Finding the biaxial strain in the (010) plane that gives TiFe3Co2 (Cmmm) a set volume per atom

The question is which biaxial strain in the (010) plane brings the volume per atom of TiFe3Co2 (Cmmm) to 11.90 Å³, within 0.02 Å³. Each run uses EAM in LAMMPS 22 Jul 2025. Runs can be made at -3, -2, -1 and 0 % and at no other settings.

The search starts at 0 % and gets 12.19 Å³.
Because stretching a crystal usually gives it more volume, a value that is too high points to -1 %. That setting gives 12.04 Å³.
A linear estimate from the last two runs puts the target near -1.9 %. The closest setting, -2 %, yields 11.89 Å³.
The result lies within tolerance, and the search is complete after three runs.